The aim was to find the biaxial strain in the (001) plane at which the strain normal to the plane of SiO2 (P1) reached 0.545 %, within 0.100 %. Calculations with PBEsol in GPAW were used. Runs were possible only at -1, -0.5, +0.5 and +1 %.

At +1 %, the first run gave −1.058 %. It is known that a crystal that is stretched in a plane usually gets thinner across it. Because the current value was too low, +0.5 % was chosen next. It gave −0.537 %. The last two results, joined by a straight line, pointed to about −0.54 %. The nearest setting was −0.5 %, which gave 0.487 %. The tolerance was met at this point, and the search for 0.545 % was complete.